Choosing among crystals that contain oxygen by their band gaps

We search 10 crystals that contain oxygen for a band gap of 2.946 eV, allowing 0.200 eV. The candidates are calculated one after another with optB88-vdW, using CP2K 2026.2. All crystal structures had first been relaxed with LDA, and the calculations start from these. The mean atomic mass of every candidate is already known and is listed below.

| candidate | mean atomic mass (u) |
|---|---|
| BaSrHfTiO6 (Pmm2) | 54.7 |
| SbPO5 (C2/c) | 33.2 |
| ZrTi2Pb3O9 (Pmm2) | 63.5 |
| SrNbO3 (P4/mbm) | 45.7 |
| K2Li8TaNbO10 (P1) | 25.8 |
| NaTi2BiO6 (P4mm) | 42.4 |
| Ba2IrO4 (I4/mmm) | 75.8 |
| BaCaHfTiO6 (I-4) | 50.0 |
| InGaZnO4 (R3m) | 44.8 |
| MgSiO3 (R-3) | 20.1 |

The choice is guided by earlier results for crystals that contain oxygen, in which a higher mean atomic mass mostly comes with a smaller band gap. We begin with BaSrHfTiO6. Its band gap comes out as 2.648 eV. Too low. A lower mean atomic mass should help, so the next candidate is BaCaHfTiO6, with a mean atomic mass of 50.0 u. It gives 2.902 eV. The search is therefore complete after two runs, and this crystal is the answer.